## Which biaxial strain in the (001) plane gives BaTiO3 (cubic perovskite) the wanted mean nearest-neighbour distance

We look for the biaxial strain in the (001) plane that brings the mean nearest-neighbour distance of BaTiO3 (cubic perovskite) to 2.188 Å (tolerance 0.001 Å), calculating with PBE in Quantum ESPRESSO 7.5. Settings available for runs: 0, +1, +2 and +3 %. Intermediate values are not covered.

The search begins at 0 %, with a result of 2.177 Å. The current result is too low, and stretching a crystal usually moves its atoms apart. The search therefore moves to +2 % and obtains 2.184 Å. A straight line through the two latest runs hits the target near +3.1 %, so the next run is at +3 %. It gives 2.188 Å. This is within the tolerance, so the search ends.

The table below lists all runs described above, in the order in which they were made.

| strain (%) | mean nearest-neighbour distance (Å) |
|---|---|
| 0 | 2.177 |
| 2 | 2.184 |
| 3 | 2.188 |